This entry searches 11 tellurium-doped crystals that contain selenium for one with a gap between filled and empty levels of 1.429 eV, within 0.040 eV. Each candidate is calculated in turn with r2SCAN+D3(BJ) in the unnamed plane-wave code. From earlier calculations, the candidates have the following values of distance to the site's neighbours.

| candidate | crystal structure | defect | mean distance to neighbours (Å) |
|---|---|---|---|
| InSe | P6_3/mmc | Te-doped, cell of 32 atoms | 2.8011 |
| GaSe | P6_3/mmc | Te-doped, cell of 32 atoms | 2.6094 |
| Bi4Se3 | R-3m | Te-doped, cell of 28 atoms | 3.0512 |
| AgBiP2Se6 | R-3 | Te-doped, cell of 40 atoms | 2.4404 |
| WMoSe2S2 | P3m1 | Te-doped, cell of 48 atoms | 2.6911 |
| Bi2Se3 | R-3m | Te-doped, cell of 35 atoms | 3.1690 |
| MoSe2 | P6_3/mmc | Te-doped, cell of 24 atoms | 2.6961 |
| Zr2Hf3Se10 | P-3m1 | Te-doped, cell of 45 atoms | 2.8731 |
| W2Se3S | P3m1 | Te-doped, cell of 24 atoms | 2.7027 |
| MgSe | rock salt | Te-doped, cell of 54 atoms | 2.8299 |
| Zn5HgSeS5 | P3m1 | Te-doped, cell of 48 atoms | 2.5518 |

In earlier results for tellurium-doped crystals that contain selenium, the ones with a larger distance to the site's neighbours mostly had a smaller gap between filled and empty levels. This serves as a guide for the search.

1. The first candidate is Te-doped InSe, and its gap between filled and empty levels comes out as 0.895 eV.
2. The value falls short, so the search turns to Te-doped GaSe, whose distance to the site's neighbours is smaller at 2.6094 Å. Its result is 1.415 eV.

So this is the crystal in question, and the search stops after two runs.